### The pressure at which TiCo2Mo2Si3 (Cmcm) reaches the wanted lattice parameter a

The lattice parameter a of TiCo2Mo2Si3 (Cmcm) should come to 3.4698 Å, within 0.0010 Å. I searched for the pressure that does this, using PBEsol in the unnamed plane-wave code. We can only run it at 0, 2, 4 and 6 GPa.

The first run, at 0 GPa, gave 3.4790 Å. The value so far is too high. We know that pressure usually shortens the lattice parameters. So I tried 4 GPa next. It gives 3.4602 Å. A linear estimate from the last two runs puts the target near 2.0 GPa. I used 2 GPa, the closest setting available. The result was 3.4697 Å. This lies within the tolerance of the target. The search took three runs.